## Locating the strain along [0001] under uniaxial stress that yields a desired band gap for Ga3InO6 (R3)

The aim is a band gap of 2.147 eV (tolerance 0.005 eV) for Ga3InO6 (R3), to be reached by varying the strain along [0001] under uniaxial stress. Calculations use PBE in CP2K 2026.2. These calculations start from structures relaxed with PBEsol. Runs can be carried out only at -1.5, -0.75, 0, +0.75 and +1.5 %, with no intermediate settings.

The search begins at +0.75 %, with a result of 2.122 eV. Too low, but a single point leaves the direction open, so a second run follows at +1.5 %. It yields 2.088 eV. Linear estimation from the two latest runs gives about +0.20 %. The nearest available setting is 0 %, which returns 2.149 eV. This lies within the tolerance, and the search ends after three runs.